Target: a minimum optical phonon frequency of 55.58 cm⁻¹, within 5.00 cm⁻¹. Candidates: 13 crystals of space group R3m. Each is calculated in turn with PET-MAD-S 1.6, using UPET 0.3.1. From earlier calculations, the candidates have the following bulk moduli:

| candidate | bulk modulus (GPa) |
|---|---|
| TiVC | 164.7 |
| Zn3BeSeS3 | 74.8 |
| ZrHfN2 | 183.1 |
| Cd5TeS4 | 54.6 |
| HfTiN2 | 187.0 |
| In4SbAs2P | 54.0 |
| TaNb3VN5 | 249.6 |
| Ga3In2Sb4P | 47.4 |
| MgSnN2 | 125.4 |
| InAlN2 | 169.2 |
| Re3WTe4S4 | 73.9 |
| Al3B2As2P3 | 94.7 |
| Mg2Zn3Se2S3 | 61.5 |

In earlier results for crystals of space group R3m, bulk moduli and minimum optical phonon frequencies mostly rise together. A higher bulk modulus thus suggests a higher minimum optical phonon frequency. First candidate: Al3B2As2P3, with 70.33 cm⁻¹. Too high, so next a crystal with a lower bulk modulus: Zn3BeSeS3, at 74.8 GPa. It gives 55.42 cm⁻¹. The search is over: this is the crystal sought. Total: two runs.